Aim: a crystal among 10 crystals of space group P3m1 with a minimum direct gap of 0.941 eV, within 0.100 eV. Method: optB88-vdW in VASP, one candidate at a time. I took the crystal structures from a previous relaxation with r2SCAN.

I use the known mean atomic mass of each candidate, given in this table:

\begin{tabular}{lr}
\hline
candidate & mean atomic mass (u) \\
\hline
AlGaIn2N4 & 48 \\
Sc2AlGaN4 & 30 \\
Zn5PbTe6 & 108 \\
GaAlN2 & 31 \\
TiSiC2 & 25 \\
Zn5PbSe6 & 84 \\
Zn5PbS6 & 61 \\
Si11Ge & 32 \\
Zr2HfPb3Se9 & 113 \\
Si3Ge5 & 56 \\
\hline
\end{tabular}

In earlier results for crystals of space group P3m1, the ones with a higher mean atomic mass have mostly shown a smaller minimum direct gap. This guides which candidate I try next.

For the first candidate, Zr2HfPb3Se9, the result is 0.389 eV. The value is below the target. I move to Zn5PbSe6, whose mean atomic mass is lower (84 u), and obtain 1.081 eV. The last value is too high. I continue with Zn5PbTe6, whose mean atomic mass of 108 u is higher, and get 1.007 eV. That matches the target of 0.941 eV within the tolerance, and I stop after three runs.